Which of 15 crystals that contain niobium has a shear modulus of 17.00 GPa, within 4.00 GPa? We calculate shear modulus for one candidate at a time, at the PBE level with CP2K.

Previously calculated values of the volume per atom for all candidates are collected in the table that follows.

```
candidate,volume per atom (Å³)
TaNbS8 (P422),19.02
NbP4 (P4/mmm),16.84
TaNbW2 (F-43m),16.88
Nb3Si (Pm-3n),16.69
K2NbBiO6 (Fm-3m),14.29
NbTe4 (P4/mcc),31.11
NbAs (WC type),17.92
TaNb3 (Fm-3m),18.31
TaNbTe8 (P422),31.09
NbPtSi (half-Heusler),18.16
Li3NbTeS3 (R3m),30.23
TiNbPC (P4/mmm),13.38
Ba2HfNbO6 (P4/mmm),14.51
Li3NbTe4 (P-43m),36.01
NbWO4 (Cmmm),11.62
```

Among crystals that contain niobium, a larger volume per atom has mostly gone with a lower shear modulus in earlier results. The choice of candidates follows this trend. For TiNbPC, the first candidate, the calculated shear modulus is 124.26 GPa. Since the value is too high, Li3NbTe4 is tried next, having a larger volume per atom of 36.01 Å³. It yields 4.87 GPa. A straight line through the last two results puts the target at a volume per atom of about 33.71 Å³. Closest among those left is NbTe4 (31.11 Å³), which gives 19.30 GPa. Matching the target of 17.00 GPa, this crystal is the one sought, found after three runs.